The aim here is to find the strain along [001] under uniaxial stress at which AlCu (C2/m) has a density of 5.19 g/cm³, to within 0.01 g/cm³. The runs were done with PBE in SIESTA. Bear in mind that we can only look at 0, +1.5, +3 and +4.5 %, since those are the settings for which runs can be done here.

A first calculation at +4.5 % yields 5.15 g/cm³.

The value so far is too low. Since stretching a crystal usually lowers its density, the next setting to try is +3 %, which gives 5.19 g/cm³. The search is finished: the result lies within the tolerance, reached in two runs.